For Y (hcp), the pressure was sought at which the calculated mean nearest-neighbour distance equals 3.3860 Å within 0.0050 Å. All runs used PBEsol in the unnamed code. Only the settings 0, 1.5, 3 and 4.5 GPa were accessible in the calculations.

At 0 GPa, the initial value is 3.4841 Å. The value obtained so far is too high. Since pressure usually brings the atoms closer together, the next run uses 3 GPa, which gives 3.4153 Å. Joining the last two runs by a straight line gives an estimate of about 4.3 GPa, and the closest setting that can be used, 4.5 GPa, gives 3.3847 Å. Since this is within the tolerance, no further runs are needed, and the search is complete after three runs.